Screening crystals that contain titanium by maximum zone-centre phonon frequency without LO shift

Our goal is a maximum zone-centre phonon frequency without LO shift of 303.78 cm⁻¹, within 20.00 cm⁻¹, among 10 crystals that contain titanium. We compute the maximum zone-centre phonon frequency without LO shift of one candidate after another with PBEsol in VASP 6.6.1. Earlier calculations give the volume per atom of each candidate:

| candidate | structure | volume per atom (Å³) |
|---|---|---|
| TiRu2CN2 | I4/mmm | 9.60 |
| TiAlCoPt | Pmmm | 13.59 |
| TiCu | Pmma | 13.68 |
| TiPb2O4 | I4/mmm | 13.82 |
| TiTa2 | cubic Laves | 18.45 |
| SrTi2PbO6 | Imm2 | 12.07 |
| TiH2 | fluorite | 6.98 |
| ZrHf2TiO8 | I-42m | 10.75 |
| Ba2HfTiO6 | Amm2 | 13.70 |
| LiLaHfTiO6 | F-43m | 12.34 |

Earlier results on crystals that contain titanium point to a trend: where the volume per atom is larger, the maximum zone-centre phonon frequency without LO shift is mostly lower. This trend guides the choice.

First we calculate LiLaHfTiO6, which gives a maximum zone-centre phonon frequency without LO shift of 896.54 cm⁻¹. Too high. A larger volume per atom should help, so we try TiTa2 (18.45 Å³) and get 262.27 cm⁻¹. Since the value lies below the target, we move to a smaller volume per atom and take TiPb2O4, at 13.82 Å³. It yields 508.03 cm⁻¹. The three runs do not produce a match. We expect the wanted crystal to have a volume per atom between 13.82 Å³ and 18.45 Å³, based on the results so far and the guiding rule, yet no untried candidate falls between these values. The closest result remains 262.27 cm⁻¹, for TiTa2.